This search looks for a crystal with a density of states near the Fermi level of 0.6 states/eV per atom, within 0.1 states/eV per atom, among 8 crystals that contain indium. Each candidate is calculated separately with r2SCAN+D4 as implemented in VASP. Before these calculations, all structures were relaxed with PBE.

The mean atomic mass of each candidate is already known and is listed below.

| candidate | structure | mean atomic mass (u) |
|---|---|---|
| InAg3 | Cu3Au type | 110 |
| InAuSeS | R3m | 106 |
| AlIn | P4/mmm | 71 |
| AlInBi2 | R-3m | 140 |
| GaInCuO4 | R3m | 45 |
| InAlSb2 | R-3m | 96 |
| GaIn4As2N3 | R3m | 72 |
| Ga2InSb2As | P3m1 | 95 |

Earlier results show that for crystals that contain indium the density of states near the Fermi level is mostly higher when the mean atomic mass is higher. The choice of candidates follows this trend. The first calculation, for InAuSeS, gives 0.4 states/eV per atom. As the result lies below the target, AlInBi2 is chosen next for its higher mean atomic mass of 140 u. It yields 0.6 states/eV per atom. This meets the target: AlInBi2 gives 0.6 states/eV per atom, after two runs.